# CdGeN2 (P3m1): finding the biaxial strain in the (10-10) plane that gives a chosen volume per atom

This section determines the biaxial strain in the (10-10) plane at which CdGeN2 (P3m1) attains a volume per atom of 13.53 Å³, with a tolerance of 0.02 Å³. All runs use LDA in SIESTA. Only the settings 0, +1, +2 and +3 % can be computed.

We begin at 0 %. The result is 13.25 Å³. The value so far is too low. It is known that stretching a crystal usually gives it more volume. The next setting is therefore +1 %, on the side this points to. It gives 13.38 Å³. A linear estimate from the last two runs puts the target near +2.2 %. We run at +2 %, the closest available setting, and obtain 13.52 Å³. The tolerance is satisfied. The search therefore ends.